Among 10 crystals of space group P4/mmm that contain bromine, we look for one with a density of 7.2 g/cm³ ± 0.1 g/cm³. Candidates are calculated one by one with PET-MAD-S 1.6 in UPET 0.3.1. The table lists the known mean atomic mass of each candidate.

| candidate | mean atomic mass (u) |
|---|---|
| Sc2PBr | 50 |
| TlPbI2Br | 149 |
| Cs2CuAsBr6 | 88 |
| Cs2GeSnBr6 | 94 |
| CsBr2Cl | 82 |
| RbIBr2 | 93 |
| Tl2IBr | 154 |
| Li4BrCl3 | 27 |
| CsPbBrCl2 | 98 |
| CsScBr2Cl | 75 |

In earlier results for crystals of space group P4/mmm that contain bromine, mean atomic masses and densities mostly rise together. A higher mean atomic mass thus suggests a higher density.

The search starts with RbIBr2, which gives 2.7 g/cm³.

The value falls short of the target, so the choice moves to a higher mean atomic mass. Tl2IBr (154 u) gives 7.2 g/cm³.

After two runs, Tl2IBr meets the target with 7.2 g/cm³.